The search runs over 16 films with (001) faces that contain oxygen. The target work function is 4.48 eV, within 0.10 eV. One candidate at a time gets a PBEsol calculation in Quantum ESPRESSO 7.5.

We start from what earlier calculations give us. That is the mean nearest-neighbour distance of every candidate, listed below.

| candidate | crystal structure | film | mean nearest-neighbour distance (Å) |
|---|---|---|---|
| Sr2CrO4(001) | I4/mmm | 6.3 Å | 2.1059 |
| Sr2CuO4(001) | I4/mmm | 18.3 Å | 2.0774 |
| Cu2AuO6(001) | – | 7 Å, Cu at the surface | 1.9673 |
| Ba2RuO4(001) | I4/mmm | 13.3 Å | 2.2077 |
| MnCo2O3(001) | – | 12 Å, Mn at the surface | 2.0823 |
| MgFe2O3(001) | I4/mmm | 12.9 Å | 2.0822 |
| Ca2CuO3(001) | Immm | 12.0 Å | 2.0513 |
| MgCo2O3(001) | – | 12 Å, Mg at the surface | 2.0486 |
| VO2(001) | rutile | 5.6 Å | 1.7730 |
| Sr2CuO3(001) | Immm | 18.8 Å | 2.1216 |
| YCrO4(001) | I4_1/a | 11.1 Å | 1.7980 |
| MoO2(001) | Fd-3m | 4.1 Å | 1.9371 |
| RuO2(001) | rutile | 7.7 Å | 1.8811 |
| LiTiO2(001) | I4_1/amd | 8.4 Å | 1.9993 |
| IrO2(001) | I4_1/amd | 7.2 Å | 1.9652 |
| NiO(001) | rock salt | 10.2 Å | 1.9768 |

Earlier results for films with (001) faces that contain oxygen show a trend. Those with a larger mean nearest-neighbour distance mostly have a smaller work function. We use this to guide the choice. The first candidate is Sr2CuO3(001). Its work function comes out at 2.14 eV. That is too low. So we want a crystal whose mean nearest-neighbour distance is smaller. We take MoO2(001), with a mean nearest-neighbour distance of 1.9371 Å. It gives 4.92 eV. Use the last two results for a linear estimate. It gives a mean nearest-neighbour distance near 1.9663 Å. The best match left is Cu2AuO6(001), at 1.9673 Å, which gives 6.79 eV. The rule of thumb fails for Cu2AuO6(001). Its result is further from the target. The mean nearest-neighbour distance is only part of the picture. Since the last value is too high, the next candidate is Sr2CrO4(001), with a larger mean nearest-neighbour distance of 2.1059 Å. We obtain 2.56 eV. Draw a straight line through the last two results. It puts the target at a mean nearest-neighbour distance of about 2.0430 Å. Of the crystals left, MgCo2O3(001) comes nearest, at 2.0486 Å. It gives 2.92 eV. Too low. We move to NiO(001), whose mean nearest-neighbour distance is smaller at 1.9768 Å. That gives 4.53 eV. That is close enough to the target. This crystal is the one, and it took six runs to find.